Question: what share of O replaced by S gives NaTaO3 (cubic perovskite) a mean nearest-neighbour distance of 2.15 Å, within 0.02 Å? The runs below use LDA as implemented in VASP 6.6.1. The settings I can compute are limited to 0, 33.3, 66.7, 83.3 and 100 %.

At 66.7 %, the result is 2.35 Å. The value is above the target. To find the direction, I run a second point at 33.3 %, which gives 2.21 Å. The value moved the right way but stopped short, so I try 0 %, further along. It gives 2.12 Å. I found no setting that works. The target of 2.15 Å lies between the results for 0 % and 33.3 %, which are neighbours in the list, yet both miss the tolerance. Closest: 0 %, with 2.12 Å. Linear interpolation puts the target near 11 %.